# Which of the crystals of space group I-42m reaches the wanted band gap?

We search 9 crystals of space group I-42m for one with a band gap of 2.074 eV, within 0.090 eV, and calculate each candidate in turn with LDA in FLEUR MaX-R8.1. A relaxation with PBEsol provides the crystal structures for these calculations.

Below, each candidate comes with its known mean atomic mass.

| candidate | mean atomic mass (u) |
|---|---|
| TiCu4S4 | 47.81 |
| In4SbAs3 | 100.73 |
| SrEuTi2O6 | 43.13 |
| HfTiSn2O8 | 49.31 |
| AlGaIn2Sb4 | 101.67 |
| SrCaTi2O6 | 31.94 |
| ZrHf2TiS8 | 62.71 |
| In2Ag7Au5Sn2 | 137.94 |
| Be2GaCuS4 | 34.94 |

Earlier results for crystals of space group I-42m show that those with a higher mean atomic mass mostly have a smaller band gap. We use this to guide the choice.

We start with TiCu4S4, which gives 1.383 eV.

The value falls short, and SrCaTi2O6 (mean atomic mass 31.94 u, which is lower) comes next, giving 2.171 eV.

From the last two points, a straight line gave about 33.89 u for the mean atomic mass at the target. Be2GaCuS4, with 34.94 u, was nearest among those left and gave 2.058 eV.

This is the crystal we look for, and no further candidates are needed.